Our target is an in-plane stress of 3.51 GPa for Sr3HfTi2O9 (Cmmm), within 0.80 GPa. We vary the biaxial strain in the (001) plane and calculate each setting with PBEsol in VASP. We treat the settings as a discrete list: -2, -1, +1 and +2 %. A run at any value outside this list is not possible.

We start with -1 % and obtain -4.21 GPa. The value so far is too low. Since more stretching needs more tensile stress, we move to +2 %, which gives 7.11 GPa. The last two runs, joined by a straight line, put the target at about +1.0 %. We take +1 % as the nearest setting and find 3.77 GPa. This is within the tolerance, so the search stops here.